Selecting from crystals of space group Pa-3 by band gap

Which of 11 crystals of space group Pa-3 has a band gap of 1.03 eV, within 0.20 eV? The band gap is calculated with LAK in VASP 6.6.1, one candidate at a time.

Listed below is the volume per atom for each candidate, taken from earlier calculations.

| candidate | volume per atom (Å³) |
|---|---|
| OsSe2 | 18.392 |
| OsS2 | 15.375 |
| PtN2 | 9.674 |
| ScHO2 | 9.011 |
| MgH2 | 9.150 |
| AlHO2 | 6.793 |
| MgO2 | 9.452 |
| SnO2 | 11.325 |
| AlAs | 21.875 |
| MgS2 | 19.160 |
| PtAs2 | 18.761 |

Guiding the choice is a trend from earlier results for crystals of space group Pa-3: those with a larger volume per atom mostly have a smaller band gap. Starting with AlHO2 gives 6.66 eV. Too high. Turning to a larger volume per atom, the next candidate is MgS2 (19.160 Å³), which gives 3.21 eV. Above target, so the search moves to a larger volume per atom: AlAs at 21.875 Å³ gives 1.02 eV. This crystal is the one sought, matching 1.03 eV. The search ends after three runs.